**A target electron affinity among films that contain sulfur**

Among 10 films that contain sulfur, one with an electron affinity of 4.3 eV, within 0.1 eV, is sought. Candidates are calculated one at a time with HSEsol in VASP 6.6.1. The structures used here had earlier been relaxed with r2SCAN. Each candidate's band gap is known from earlier calculations and appears in the following table.

\begin{tabular}{lrrr}
\hline
candidate & crystal structure & film & band gap (eV) \\
\hline
Pb2TeS(11-20) & R-3m & 4.4 Å & 2.08 \\
InCdSbS(11-20) & R3m & 6.6 Å & 1.70 \\
InCuSeS(010) & Cc & 11.9 Å & 1.45 \\
Zn5TeSeS3(010) & Imm2 & 5.9 Å & 2.29 \\
GaCuS2(110) & I-42d & 7.5 Å & 2.63 \\
K2S(111) & antifluorite & 4.3 Å & 2.67 \\
YbS(001) & rock salt & 11.3 Å & 2.88 \\
Cu2GeS3(010) & Cc & 11.2 Å & 1.53 \\
Pb5Se2S3(010) & Immm & 12.2 Å & 1.74 \\
BaAg2SnS4(010) & I222 & 10.7 Å & 2.20 \\
\hline
\end{tabular}

Within films that contain sulfur, band gap and electron affinity mostly move in opposite directions in earlier results, with a larger band gap giving a smaller electron affinity. This guides which candidate comes next. The search starts with Pb5Se2S3(010), which gives 3.2 eV. The value falls short, so the next candidate has a smaller band gap: InCuSeS(010) (1.45 eV), giving 4.3 eV. It is therefore the crystal that was sought, and no further candidates need checking.